Searching lanthanum-doped crystals for a target change in volume per atom

Target: a change in volume per atom of 3.7 %, within 0.2 %, among 10 lanthanum-doped crystals. Candidates are computed one by one using r2SCAN in the unnamed plane-wave code.

Each candidate's distance to the site's neighbours, from earlier calculations:

\begin{tabular}{lrrr}
\hline
candidate & crystal structure & defect & mean distance to neighbours (Å) \\
\hline
Ba2AlOsO6 & Fm-3m & La-doped, cell of 30 atoms & 2.72 \\
CeCo2Si2 & I4/mmm & La-doped, cell of 25 atoms & 3.12 \\
Ba3P4 & Fdd2 & La-doped, cell of 28 atoms & 3.17 \\
Mg2Zn5O7 & R3m & La-doped, cell of 42 atoms & 2.27 \\
MgZnO2 & P3m1 & La-doped, cell of 36 atoms & 2.27 \\
BaMg2Zn2Si3 & P-4m2 & La-doped, cell of 32 atoms & 3.39 \\
YCuO2 & R-3m & La-doped, cell of 28 atoms & 2.42 \\
Ac2ZnPb & Heusler & La-doped, cell of 32 atoms & 3.46 \\
YB4 & P4/mbm & La-doped, cell of 40 atoms & 2.85 \\
CaCu2O3 & Pmmn & La-doped, cell of 48 atoms & 2.45 \\
\hline
\end{tabular}

For lanthanum-doped crystals, earlier results mostly pair a larger distance to the site's neighbours with a smaller change in volume per atom, and this guides the search. The search begins with La-doped Ac2ZnPb, at −0.7 %. Since the value is too low, we pick La-doped Ba2AlOsO6 with its smaller distance to the site's neighbours (2.72 Å) and obtain −1.1 %. The result for La-doped Ba2AlOsO6 went against the expected trend, so factors besides the distance to the site's neighbours matter. The search goes on. Since the value is too low, we pick La-doped Mg2Zn5O7 with its smaller distance to the site's neighbours (2.27 Å) and obtain 3.8 %. That is within tolerance. This crystal is the one looked for, and the search ends.